Target: maximum atomic spin moment of 1.954 μB, tolerance 0.090 μB. Candidates: 12 crystals that contain platinum. Method: LDA. Program: FLEUR MaX-R8.1. Calculations are made one candidate at a time. Structural relaxation was performed separately, with PBE. Earlier calculations give the following values of density of states near the Fermi level for the candidates.

```
candidate,DOS within 0.2 eV of the Fermi level (states/eV per atom)
Fe3Pd3Pt2 (P-4m2),1.004
Ni3Pt2 (I4/mmm),1.778
Co2PdPt (Cmmm),1.282
Fe3Pt (Cu3Au type),1.297
Fe3Co3Pt2 (P-4m2),1.100
NiPt (R-3m),1.659
Ni2PdPt (Pmmm),1.734
Ni5Pt (Pmmm),1.752
MnPt3 (Cu3Au type),0.911
FeNi2Pt (P-6m2),1.066
FeCoPt (I4mm),1.235
FeNi4Pt2 (R-3m),1.477
```

Selection rule, valid for crystals that contain platinum: a higher density of states near the Fermi level mostly indicates a smaller maximum atomic spin moment, according to earlier results.

For FeNi4Pt2, the first crystal calculated, the maximum atomic spin moment comes out as 2.800 μB. Above target. Selecting a higher density of states near the Fermi level: Ni2PdPt, density of states near the Fermi level 1.734 states/eV per atom, result 0.692 μB. Linear estimate: target at density of states near the Fermi level ≈ 1.580 states/eV per atom. Nearest remaining candidate: NiPt, density of states near the Fermi level 1.659 states/eV per atom. Result: 0.764 μB. Outcome: no match. Expected range of density of states near the Fermi level, derived from the results so far and the search rule: 1.477 states/eV per atom to 1.659 states/eV per atom. Untried candidates within this range: none. Closest computed value: 2.800 μB, for FeNi4Pt2. Runs performed: three runs.